Which of 13 films with (100) faces that contain nitrogen has an ionisation energy of 5.723 eV, within 0.100 eV? We calculate the ionisation energy with r2SCAN in GPAW, one candidate after another. Earlier calculations give the band gap of each candidate, as the following table lists.

```
candidate       crystal structure    film  band gap (eV)
YScInN3(100)                 C2/m   9.8 Å            1.1
Al2PN(100)                  P-4m2  16.0 Å            1.0
Au4IN(100)                  I-4m2   7.2 Å            1.0
CsCSN(100)                   Pnma  11.9 Å            4.9
KH2N(100)                P4_2/ncm  12.4 Å            2.5
YSc2In3N6(100)               C2/m  13.9 Å            1.7
B3P2N(100)                   Imm2   9.0 Å            1.4
HfNbNO3(100)                 P2_1   9.9 Å            2.9
InAlN2(100)                Pna2_1   8.6 Å            1.3
NaNO2(100)                   Imm2   8.9 Å            2.6
Sr4CoCuN4(100)               C2/m  12.4 Å            0.2
ScIn2N3(100)               Cmc2_1   5.3 Å            1.1
In2AsN(100)                Pmn2_1   5.8 Å            0.9
```

Earlier results establish a rule that holds for films with (100) faces that contain nitrogen: the band gap and the ionisation energy mostly rise together. This rule steers the search.

The search starts at YScInN3(100), whose ionisation energy is 3.268 eV. This is too low, so we turn to a crystal with a larger band gap: NaNO2(100), with 2.6 eV, which gives 5.703 eV. This crystal meets the target of 5.723 eV, and the search stops.